Among 10 crystals of space group P4/mmm, which one has a density of 9.3 g/cm³, within 0.2 g/cm³? We calculate the density one candidate at a time with PET-OMAD-S in UPET 0.3.1.

For every candidate the mean atomic mass is already known, and here it is:

```
candidate  mean atomic mass (u)
CaTi2SnS6                  44.7
CrReO6                     41.8
Ge4Se3S                    69.9
Al2RhIr                    87.3
Cd2AgCCl                   76.0
Ti2NbRu3                   82.0
NiPtSi4                    61.0
ZrVC2                      41.5
TiNbH4                     24.1
ScNbPb2O6                  64.8
```

We lean on earlier results for crystals of space group P4/mmm here, which show that those with a higher mean atomic mass mostly also have a higher density.

1. We start with NiPtSi4, and its density comes out as 7.0 g/cm³.
2. The value is too low. The next choice is therefore Ti2NbRu3, which has a higher mean atomic mass of 82.0 u, and its result is 9.4 g/cm³.

So the search stops here, since this crystal is the one we were after, found after two runs.